A wanted band gap sought among crystals of space group F-43m

Among 10 crystals of space group F-43m, one with a band gap of 2.9 eV, within 0.1 eV, is sought. The band gap is calculated for one candidate after another with vdW-DF-cx in SIESTA. Each candidate is listed below with its mean atomic mass, known in advance.

```
candidate   mean atomic mass (u)
Li2GaRh                       47
KSrHfBiO6                     61
Li2InNi                       47
ZnGa4CdO8                     42
Li2InAg                       59
LiZrAlPd                      58
NaLaMgMoO6                    38
Mg4SiSnO8                     27
KLaMgMoO6                     39
ZrAl2Ru                       62
```

The choice is guided by earlier results for crystals of space group F-43m, in which those with a higher mean atomic mass mostly have a smaller band gap.

ZrAl2Ru is calculated first and yields 0.3 eV. The value lies below the target. The next candidate, Mg4SiSnO8, has a lower mean atomic mass (27 u) and yields 2.9 eV. This crystal matches the target of 2.9 eV, and the search is stopped.